How the density of TaNb4P5 (P-6m2) responds to biaxial strain in the (0001) plane

The target is a density of 7.18 g/cm³ for TaNb4P5 (P-6m2), with a tolerance of 0.02 g/cm³. The setting varied is the biaxial strain in the (0001) plane. Each run uses PET-MAD-S 1.6 in UPET. Only the settings -2, -1, 0, +1 and +2 % were available for the runs.

The starting point is 0 %. It gives 7.38 g/cm³. The value obtained so far is too high. Since stretching a crystal usually lowers its density, the search moves to +1 %. This run gives 7.28 g/cm³. Fitting a straight line to the last two runs points to about +2.0 %. We take +2 % as the nearest option. The result is 7.19 g/cm³. The result is within the tolerance. No further runs are needed.

All runs are collected in the following table. They appear in the order in which they were carried out.

| strain (%) | density (g/cm³) |
|---|---|
| 0 | 7.38 |
| 1 | 7.28 |
| 2 | 7.19 |